# Films with (11-20) faces that contain bismuth screened for a target surface energy

Calculations with PBE in the unnamed plane-wave code are used to identify which of 8 films with (11-20) faces that contain bismuth has a surface energy of 0.56 J/m², to within 0.01 J/m². They are done one candidate at a time.

Earlier calculations give the mean nearest-neighbour distance for each candidate, as shown below.

```
candidate,crystal structure,film,mean nearest-neighbour distance (Å)
ZnSiBi2(11-20),R3m,9.0 Å,2.68
InBi(11-20),NiAs type,4.3 Å,3.14
Bi(11-20),R-3m,11.5 Å,3.01
AgBiAsI(11-20),R3m,6.2 Å,2.76
Ga2BiSb(11-20),R3m,11.2 Å,2.71
AlInBiAs(11-20),R3m,15.6 Å,2.60
Al4BiSbAs2(11-20),R3m,8.5 Å,2.53
Li2NbBiO6(11-20),R-3,7.9 Å,1.95
```

Earlier results for films with (11-20) faces that contain bismuth show that those with a larger mean nearest-neighbour distance mostly have a lower surface energy. This guides the choice of the next candidate.

For ZnSiBi2(11-20), taken first, the result is 0.30 J/m². Too low. We move to a smaller mean nearest-neighbour distance and take Al4BiSbAs2(11-20), whose mean nearest-neighbour distance is 2.53 Å. The result is 0.46 J/m². The result falls short of the target. The next candidate therefore has a smaller mean nearest-neighbour distance: Li2NbBiO6(11-20) (1.95 Å), which gives 0.90 J/m². After three runs, the search ends without a match. The results so far, together with the rule that guided the search, place the wanted crystal at a mean nearest-neighbour distance between 1.95 Å and 2.53 Å, yet none of the remaining candidates falls within that interval. The closest result was obtained for Al4BiSbAs2(11-20), at 0.46 J/m².